This search concerns TaWTe2Se2 (P3m1): which pressure gives a density of 9.3 g/cm³, within 0.1 g/cm³? Each run is an optB88-vdW calculation in CP2K 2026.2. Only the settings 0, 2, 4 and 8 GPa are available, so the search is limited to these values.

Run one is at 0 GPa. It gives 8.6 g/cm³.

Our value is too low, and pressure raises the density. The search therefore moves to 2 GPa, where we get 9.0 g/cm³.

A linear estimate based on the last two runs gives 3.5 GPa. Next is 4 GPa, the closest available setting, with a result of 9.3 g/cm³.

That is within the tolerance, and the search ends after three runs.